The aim is to find the pressure at which the mean nearest-neighbour distance of WS2 (P6_3/mmc) reaches 2.404 Å, within 0.001 Å. Calculations with PBE+D3(BJ) in GPAW 26.7.0 are used to answer this. Because the runs were restricted to 0, 1, 2 and 3 GPa, intermediate settings are not considered here.

Starting at 0 GPa, the calculation returns 2.408 Å.
Given that pressure usually brings the atoms closer together, and that the present value is too high, the setting 1 GPa follows. Its result is 2.404 Å.
Since the target of 2.404 Å is met within the tolerance, the search stops here.